Search over biaxial strain in the (0001) plane for Mg2Zn2SeS3 (P3m1): the in-plane stress should come to -1.8 GPa within 0.2 GPa. Calculations: PBEsol, Quantum ESPRESSO 7.5. The available settings are -1.6, -0.8, +0.8 and +1.6 %, and no runs can be made at other values.

Starting at -0.8 %, the result is -1.0 GPa. So far the result is too high. Because more stretching needs more tensile stress, the search moves to -1.6 %. The result there is -1.9 GPa. This is within the tolerance, so the search ends. An interpolation between runs gives about -1.511 % for exactly -1.8 GPa.